### Biaxial strain in the (0001) plane needed for a chosen density in MgGeN2 (P3m1)

We look for the biaxial strain in the (0001) plane at which MgGeN2 (P3m1) has a density of 4.140 g/cm³, within 0.009 g/cm³. The runs use PBEsol in VASP. The search is limited to 0, +1, +2 and +3 %. Runs at other settings are not possible.

A first calculation at +2 % returns 4.206 g/cm³.

The current value is too high, and stretching a crystal usually lowers its density. We therefore try +3 % and get 4.146 g/cm³. This lies within the tolerance of the target. The search took two runs.